# Finding the biaxial strain in the plane normal to [001] that gives SrTiO3 (cubic perovskite) a chosen minimum direct gap

For SrTiO3 (cubic perovskite), we look for the biaxial strain in the plane normal to [001] that gives a minimum direct gap of 2.14 eV (within 0.01 eV). Calculations with PBEsol in the unnamed code will tell us. Runs are possible at 0, +0.6, +1.2, +1.8 and +3 %, and at no other setting.

First try: 0 %. This gives 2.20 eV.

We started at the extreme setting. The value was too high. So we can only move in one direction, and +1.2 % comes next. It gives 2.14 eV. This is close enough to the target of 2.14 eV. We stop here.